### Finding the strain along [100] under uniaxial stress at which Al5AsP4 (Imm2) reaches a target band gap

At which strain along [100] under uniaxial stress does the band gap of Al5AsP4 (Imm2) reach 1.78 eV, within 0.02 eV? This question is answered by calculations with HSE06@PBE in GPAW. Before the present calculations, all structures were relaxed with PBEsol. Only the settings -3, -2, -1 and 0 % can be used in the calculations.

The run at -2 % serves as a starting point and gives 1.90 eV. The value is above the target, and one run alone does not indicate the direction of change. A second run at 0 % gives 2.11 eV. The last two runs suggest, by a linear estimate, a setting of about -3.1 %. The closest one available is -3 %, and it yields 1.79 eV. With this value the target of 1.78 eV is met within the tolerance, and the search is finished.